# Y2ScAlO6 (P-6m2): pressure required for a given lattice parameter a

Calculations with PBEsol in Quantum ESPRESSO were used to find at which pressure the lattice parameter a of Y2ScAlO6 (P-6m2) came to 3.4917 Å, within 0.0030 Å. Calculations could be carried out only at 0, 3, 6 and 9 GPa.

At 6 GPa, the starting point, the result was 3.4729 Å.

It was known that pressure usually shortens the lattice parameters. As the value was too low, 0 GPa was chosen next, and it gave 3.5096 Å.

From the last two runs, a linear estimate placed the target at roughly 2.9 GPa. The nearest setting available was 3 GPa, which gave 3.4905 Å.

The result lay within the tolerance around the target of 3.4917 Å, so no further run was made.